For SnS2 (CdI2 type), the volume per atom depends on the biaxial strain in the (0001) plane. The aim is a volume per atom of 21.36 Å³, within 0.03 Å³. We calculate it with LDA in CP2K 2026.2. The choice of setting is limited. A run can be made at -2.4, -1.6, -0.8 and 0 % only.

The first setting is 0 %. It gives 21.41 Å³.

So far the result is too high. It is known that stretching a crystal usually gives it more volume. The search therefore moves to -1.6 %. The value there is 21.11 Å³.

Since the target falls between the values at -1.6 % and 0 %, the next setting is -0.8 %. It yields 21.27 Å³.

The target of 21.36 Å³ falls between the results of -0.8 % and 0 %, which are adjacent settings. Both miss the tolerance. We therefore report 0 % as the closest, with 21.41 Å³. A linear estimate gives about -0.29 % for the target.

For reference, the runs are listed below in the order in which they were made.

```json
[
  {"strain (%)": 0, "volume per atom (Å³)": 21.41},
  {"strain (%)": -1.6, "volume per atom (Å³)": 21.11},
  {"strain (%)": -0.8, "volume per atom (Å³)": 21.27}
]
```